The aim was to find the pressure at which the volume per atom of CdC6 (P6/mmm) reached 13.7 Å³, within 0.2 Å³. Calculations with PBE in VASP were used. Runs were possible only at 0, 1.5, 3, 4.5 and 6 GPa.

A first calculation at 0 GPa returned 18.9 Å³. It is known that pressure lowers the volume per atom. Because the current value was too high, 3 GPa was chosen next. It gave 14.3 Å³. The result moved toward the target but fell short. A run further on, at 4.5 GPa, gave 13.6 Å³. The tolerance was met at this point, and the search for 13.7 Å³ was complete.